I looked for the isotropic strain at which ZrSe2 (CdI2 type) has a pressure of -1.2 GPa, within 0.2 GPa. The runs used PBEsol in the unnamed plane-wave code. We can only run it at -3, -2.5, -2, -1.5, -1, -0.5, +0.5, +1, +1.5, +2 and +2.5 %.

First I tried -2.5 %. The result was 4.4 GPa. The value so far is too high. We know that compressing the lattice raises the pressure. So I tried -0.5 % next. It gives 0.7 GPa. A straight line through the two latest results hits the target near +0.53 %. The nearest setting is +0.5 %, and there the result was -0.7 GPa. A straight line through the last two runs reaches the target at about +0.86 %. The nearest available setting is +1 %. It gave -1.3 GPa. This lies within the tolerance of the target. The search took four runs.